This search looks for a crystal with a bulk modulus of 50.77 GPa, within 9.00 GPa, among 9 crystals of two elements. Each candidate in turn gets a PET-OMat-S calculation in UPET.

Earlier calculations provide the following values of the volume per atom for the candidates.

| candidate | volume per atom (Å³) |
|---|---|
| CaPd (CsCl type) | 22.191 |
| Lu2Se3 (Immm) | 27.687 |
| TlSe (I4/mcm) | 30.388 |
| Rh2Ru5 (C2/m) | 13.869 |
| SmO (rock salt) | 15.239 |
| Pd3Sn (Cu3Au type) | 16.476 |
| Pd2Ir (Cmmm) | 14.961 |
| CoRu (Cm) | 12.268 |
| PdRu3 (Cu3Au type) | 14.075 |

Earlier results for crystals of two elements show that those with a larger volume per atom mostly have a lower bulk modulus. This guides the choice of the next candidate. A calculation on SmO opens the search and returns 145.60 GPa. To bring the result down toward the target, we choose a larger volume per atom: CaPd with 22.191 Å³, giving 52.79 GPa. This crystal is the one the search looks for, so the search ends here.